We ask which of 12 crystals of space group R-3c has a density of 4.566 g/cm³, within 0.090 g/cm³, and calculate the density one candidate at a time with PET-MAD-S 1.6 in UPET.

We start from the mean atomic mass, which the table gives for each candidate.

```
candidate,mean atomic mass (u)
Al2O3,20.39
Al2S3,30.03
Ga2S3,47.13
Al2Se3,58.18
AlF3,20.99
Ga2C3N6,23.59
MgCO3,16.86
Au2I3,154.93
ZrCdS3,59.96
Al2Te3,87.35
GaF3,31.68
Ti2O3,28.75
```

Among crystals of space group R-3c, a higher mean atomic mass mostly goes with a higher density, according to earlier results. The search uses this to pick the next candidate.

The first candidate is Al2Se3, and its density comes out as 4.697 g/cm³.

Since the value lies above the target, we choose a lower mean atomic mass and calculate GaF3 (31.68 u), which gives 4.596 g/cm³.

That matches the target of 4.566 g/cm³, and the search stops after two runs.